**CoAgO2 (P6_3/mmc): density as controlled by pressure**

The aim is to find the pressure at which CoAgO2 (P6_3/mmc) has a density of 7.83 g/cm³ (tolerance 0.02 g/cm³). Calculations were run with PBEsol in the unnamed plane-wave code. The available settings are limited to -2, 0, 0.3, 0.7, 1.5, 3 and 7.5 GPa.

A first calculation at −2 GPa returns 7.62 g/cm³. The current value is too low, and pressure raises the density. The search therefore continued with 0.7 GPa, which produced 7.73 g/cm³. A straight line through the last two runs reaches the target at about 3.15 GPa. The nearest available setting is 3 GPa, which gives 7.83 g/cm³. As this is close enough to the target of 7.83 g/cm³, no further runs were needed.